## The lattice parameter a of Ga2TeSe (single layer) as a function of share of Te replaced by S

Calculations with r2SCAN in GPAW are used to find the share of Te replaced by S at which the lattice parameter a of Ga2TeSe (single layer) comes to 3.77 Å, to within 0.01 Å. Calculations are available only at 0, 33.3, 66.7 and 100 %.

At 0 %, the starting point, the calculation gives 3.93 Å.

A value that is too high at the very edge of the range leaves only one direction open. Accordingly, 33.3 % is tried next, with a result of 3.84 Å.

A linear estimate from the last two runs places the target at about 59 %. The run is made at 66.7 %, the nearest available setting, and gives 3.76 Å.

The value is thus close enough to the target of 3.77 Å, and the search concludes.

The following table gives all runs in the order in which they were made.

| share replaced (%) | a (Å) |
|---|---|
| 0 | 3.93 |
| 33.3 | 3.84 |
| 66.7 | 3.76 |